The target is a minimum direct gap of 0.9 eV, within 0.1 eV, and the candidates are 10 crystals of three elements. Calculations with r2SCAN+D3(BJ)+SOC in the unnamed code are run for one candidate after another. The mean atomic mass of each candidate is already known and is listed below.

| candidate | mean atomic mass (u) |
|---|---|
| AlInP2 (Pmn2_1) | 50.9 |
| Mg4Se3S (R3m) | 45.8 |
| WMoS4 (P-3m1) | 68.0 |
| InAlSb2 (Pmn2_1) | 96.3 |
| ZrHfSe4 (P-4m2) | 97.6 |
| GaIn3P4 (Cm) | 67.3 |
| ScSiSe3 (P-31m) | 62.0 |
| ScSiS3 (P-31m) | 33.8 |
| Cd4Se3S (R3m) | 89.8 |
| Hf2Se3S (P3m1) | 104.3 |

Among crystals of three elements, a higher mean atomic mass has mostly gone with a smaller minimum direct gap in earlier results. This trend guides the choice of candidates.

Starting with AlInP2, the calculated minimum direct gap is 1.9 eV.

Since the value is too high, a candidate with a higher mean atomic mass is chosen next. This is InAlSb2, whose mean atomic mass is 96.3 u, and its result is 0.7 eV.

From the last two points, a straight line predicts a mean atomic mass of roughly 88.7 u. The nearest remaining crystal is Cd4Se3S, with 89.8 u. It yields 1.0 eV.

This value matches 0.9 eV within the tolerance, so this crystal is the one that was looked for.